## Finding the right biaxial strain in the (100) plane for a chosen volume per atom in Si4Ge2SnC3 (Imm2)

For Si4Ge2SnC3 (Imm2), the aim is a volume per atom of 15.80 Å³, within 0.02 Å³. The question is what biaxial strain in the (100) plane gets there, and r2SCAN+rVV10 calculations in VASP answer it. The search is confined to -1, -0.5, 0, +0.5 and +1 %, as these are the only settings at which runs can be made.

A first calculation is made at 0 %. It returns 15.98 Å³.

It is well established that stretching a crystal usually gives it more volume. Given that the current value is too high, -1 % is the natural next choice, and it yields 15.73 Å³.

The last two points, joined by a straight line, suggest about -0.72 %. Taking the nearest setting, -0.5 %, the result is 15.85 Å³.

The search ends without a match. The settings -1 % and -0.5 % are neighbours, and the target of 15.80 Å³ lies between their results, yet neither comes within the tolerance. The closer of the two is -0.5 %, with 15.85 Å³, and a straight line between the two results reaches the target at about -0.71 %.